For NbSb2 (C2/m), the strain normal to the plane is to be brought to -0.6 % within 0.1 % by choosing the biaxial strain in the (010) plane. Runs use PBEsol in VASP 6.6.1. The choice is restricted to -1.6, -0.8, +0.8 and +1.6 %.

First run at -0.8 %: the result is 0.6 %. So far the result is too high. It is known that a crystal that is stretched in a plane usually gets thinner across it. The search therefore moves to +0.8 %, which gives -0.6 %. That is within the tolerance, so the search ends here.